We asked at which thickness of a film with (110) faces the minimum direct gap of GaP (zinc blende) reaches 2.83 eV, to within 0.02 eV, and answered this with HSE06@PBE calculations in GPAW 26.7.0. All structures were taken from an earlier relaxation with PBE. Runs could be performed only at 3.9, 7.8, 11.7 and 15.6 Å.

The search begins at 11.7 Å, with a result of 2.49 eV.

The value is below the target. Since one run alone cannot tell us which way to go, we tried 3.9 Å next and obtained 2.82 eV.

The value at 3.9 Å, 2.82 eV, is within the tolerance of the target, so the search stops here after two runs.